Finding the biaxial strain in the (111) plane that gives Ti2FeS4 (spinel) the maximum atomic spin moment I want

The aim is to locate the biaxial strain in the (111) plane for which the maximum atomic spin moment of Ti2FeS4 (spinel) comes to 2.64 μB within 0.01 μB, using PBEsol in VASP. Only -1.5, 0, +1.5 and +3 % are available as settings for the runs.

The search begins at −1.5 %, which gives 2.45 μB. The first run used the setting at the very end of the range, and its result was too low, so the search continued with the settings on the only side left, beginning with +1.5 %. It gave 2.58 μB. Drawing a straight line through the two most recent points puts the target near +2.9 %, so the next run is at +3 %, the closest setting available, and it yields 2.65 μB. This is close enough to the target of 2.64 μB, and the search ends after three runs.